Matching a wanted band gap among crystals that contain zinc

Here the aim is to find, among 12 crystals that contain zinc, one with a band gap of 1.930 eV, within 0.080 eV. The calculations use PBEsol in VASP 6.6.1 and cover one candidate at a time. The table below lists the mean nearest-neighbour distance of each candidate. These values come from earlier calculations.

```
candidate   structure  mean nearest-neighbour distance (Å)
MgZn2CdO4        P2/m                                2.153
Zn2Hg2Te3S       Pmm2                                2.558
MgZn4O5          R-3m                                2.126
MgZn4O5          C2/m                                2.118
K2CaZnF6       P4/mmm                                2.227
HfZn4SnO8       F-43m                                2.010
MgZn2TeSe2     Cmc2_1                                2.498
Zn2AgBO4        I-42m                                1.717
MgZnGe2Te6         Pm                                2.772
Zn2BeSe3        I-4m2                                2.345
Zn3Pd3As2        Pmm2                                2.613
HfZnCd           Pma2                                2.741
```

The choice is guided by earlier results. For crystals that contain zinc, those with a larger mean nearest-neighbour distance mostly show a smaller band gap.

K2CaZnF6 is the first candidate. Its band gap is 4.585 eV.

This lies above the target. A crystal with a larger mean nearest-neighbour distance is tried next: MgZnGe2Te6, at 2.772 Å. The result is 0.000 eV.

On a straight line through the last two points, the target lies at a mean nearest-neighbour distance of about 2.543 Å. Zn2Hg2Te3S, with 2.558 Å, is nearest among those left. Its result is 0.000 eV.

Since this is too low, Zn2BeSe3 is chosen next. Its mean nearest-neighbour distance, 2.345 Å, is smaller. It gives 1.913 eV.

So this crystal meets the target of 1.930 eV. The search stops.